### Controlling the volume per atom of Fe2NiNO (I4mm) through the biaxial strain in the (100) plane

Calculations with PBE in VASP 6.6.1 were used to establish the biaxial strain in the (100) plane at which Fe2NiNO (I4mm) attained a volume per atom of 10.140 Å³, with a tolerance of 0.010 Å³. The grid of settings comprised -2.4, -1.6, -0.8 and 0 % only.

At 0 %, the initial calculation yielded 10.231 Å³. The result was too high. It is known that stretching a crystal usually gives it more volume. The search therefore moved to -0.8 %, and this run gave 10.142 Å³. The result met the target of 10.140 Å³ within the tolerance, so no further runs were made.